# Which of the crystals of space group R-3m that contain silver has the wanted Fermi velocity

Goal: a Fermi velocity of 4.3 ×10⁵ m/s, within 0.4 ×10⁵ m/s, among 11 crystals of space group R-3m that contain silver. The Fermi velocity comes from PBE calculations in FLEUR MaX-R8.1, one candidate at a time. The candidates and their known mean atomic masses are:

| candidate | mean atomic mass (u) |
|---|---|
| AgPt | 151.5 |
| AlAgTe2 | 97.5 |
| FeAg | 81.9 |
| AgRu | 104.5 |
| CoAg | 83.4 |
| NiAg | 83.3 |
| AgPd | 107.1 |
| Ag3Au | 130.1 |
| CoAg3 | 95.6 |
| AgAu | 152.4 |
| AgIr | 150.0 |

Among crystals of space group R-3m that contain silver, the mean atomic mass and the Fermi velocity have mostly risen together in earlier results: where the mean atomic mass is higher, the Fermi velocity is usually higher. The search uses this as a guide. The calculation for NiAg, the first candidate, gives 3.1 ×10⁵ m/s. Below target. The next choice is CoAg3, with a higher mean atomic mass of 95.6 u, giving 4.4 ×10⁵ m/s. This is the crystal that was looked for, so the search ends here.